Task: find the strain along [001] under uniaxial stress that brings the mean nearest-neighbour distance of WMoSe4 (Pmmn) to 2.498 Å. The result may deviate by 0.002 Å. We compute with PBE+D3(BJ) in the unnamed code. The available settings are -4.5, -3, -1.5 and 0 %. No others can be used.

A run at 0 % comes first. It returns 2.529 Å. The value so far is too high. We know that stretching a crystal usually moves its atoms apart. The next setting is therefore -3 %. It gives 2.508 Å. A linear estimate puts the target at about -4.4 %. The closest setting we can use is -4.5 %. This yields 2.498 Å. That lies within the tolerance. The search took three runs.